The strain along [111] under uniaxial stress at which HfN (rock salt) attains a density of 13.909 g/cm³, within 0.010 g/cm³, is sought through calculations with PBEsol in GPAW. The runs are restricted to -1.2, 0, +1.2 and +2.4 %.

The search starts at 0 %, with 13.968 g/cm³.

It is known that stretching a crystal usually lowers its density. As the value obtained so far is too high, +1.2 % is chosen next and yields 13.906 g/cm³.

As this lies within the tolerance, no further runs are needed. The search took two runs.

Interpolation between the runs places the exact value of 13.909 g/cm³ at about +1.14 %.